Among 11 crystals of space group P-6m2, we are looking for a maximum zone-centre phonon frequency without LO shift of 638.02 cm⁻¹, within 20.00 cm⁻¹, calculating one candidate after another with PBEsol in GPAW. We already have the mean nearest-neighbour distance for all candidates from earlier work, as follows.

```json
[
  {"candidate": "Li7Mg", "mean nearest-neighbour distance (Å)": 3.036},
  {"candidate": "Na6BiP", "mean nearest-neighbour distance (Å)": 2.948},
  {"candidate": "CrFe3", "mean nearest-neighbour distance (Å)": 2.405},
  {"candidate": "TiNb4AlC2", "mean nearest-neighbour distance (Å)": 2.353},
  {"candidate": "Na6BiN", "mean nearest-neighbour distance (Å)": 2.698},
  {"candidate": "RbSn2AsBr2", "mean nearest-neighbour distance (Å)": 3.110},
  {"candidate": "Ca2Y2As2C", "mean nearest-neighbour distance (Å)": 2.658},
  {"candidate": "K2Be2SbAs", "mean nearest-neighbour distance (Å)": 2.705},
  {"candidate": "Na6BiAs", "mean nearest-neighbour distance (Å)": 3.003},
  {"candidate": "TiMoN2", "mean nearest-neighbour distance (Å)": 2.135},
  {"candidate": "Na6BiSb", "mean nearest-neighbour distance (Å)": 3.120}
]
```

We lean on earlier results for crystals of space group P-6m2, in which a larger mean nearest-neighbour distance mostly goes together with a lower maximum zone-centre phonon frequency without LO shift.

Our first calculation, for RbSn2AsBr2, gives 157.76 cm⁻¹. Too low. Going to a smaller mean nearest-neighbour distance, we tried TiMoN2 (2.135 Å) and got 626.07 cm⁻¹. So this is the crystal we were looking for, and the search ends after two runs.